Question: which of these 15 crystals of three elements reaches a minimum direct gap of 1.7 eV, within 0.2 eV? We answer it with r2SCAN+SOC in the unnamed plane-wave code, one candidate per run. The table below lists the known mean atomic mass of each candidate.

| candidate | mean atomic mass (u) |
|---|---|
| SrMoO4 (I4_1/a) | 41.26 |
| GaAuS2 (I-42d) | 82.70 |
| InAgSe2 (I-42d) | 95.16 |
| Si2SnO6 (C222) | 30.10 |
| ZnGeN2 (Pna2_1) | 41.51 |
| K4CdP2 (R-3m) | 47.25 |
| Li7NbO6 (R3) | 16.96 |
| LaHO (Fddd) | 51.97 |
| ZnHg2Te3 (C2) | 141.56 |
| Si5GeC6 (P3m1) | 23.76 |
| AgTcO4 (I4_1/a) | 44.81 |
| ZnHgSe2 (P6_3mc) | 105.98 |
| GaCuO2 (R-3m) | 41.32 |
| YB3O6 (Ibam) | 21.73 |
| KBiO2 (R-3m) | 70.02 |

Earlier results for crystals of three elements show a pattern. Those with a higher mean atomic mass mostly have a smaller minimum direct gap. This guides our choice.

The first candidate is Li7NbO6. The calculation gives 4.5 eV. The result is too high, so we go to a higher mean atomic mass. The next candidate is GaAuS2 (mean atomic mass 82.70 u). We get 0.2 eV. The linear estimate for the mean atomic mass is about 59.77 u. No crystal left matches it exactly. LaHO comes closest with 51.97 u and gives 2.8 eV. A straight line through the last two results puts the target at a mean atomic mass of about 64.97 u. Of the crystals left, KBiO2 comes nearest, with 70.02 u. It gives 1.7 eV. This matches the target of 1.7 eV. The search ends here.